# Search over biaxial strain in the (100) plane for a target Poisson's ratio of B3PN2 (I-4m2)

The aim was to find the biaxial strain in the (100) plane at which the Poisson's ratio of B3PN2 (I-4m2) reached 0.1521, within 0.0020. Each run was a PBEsol calculation in Quantum ESPRESSO 7.5. The calculations could be set up only at the following settings: -2, -1, 0, +1 and +2 %.

A first run was made at +2 %, giving 0.1268.

Starting from an extreme setting gave a value that was too low. With every remaining setting on one side, 0 % was tried next, and the result was 0.1465.

The straight line through the two latest points met the target at about -0.6 %. At -1 %, the nearest available setting, the result was 0.1556.

No setting met the target. The target of 0.1521 lay between the results for the neighbouring settings -1 % and 0 %, but neither result was within the tolerance. The closest was -1 %, with 0.1556. A straight line between the two results reaches the target at about -0.6 %.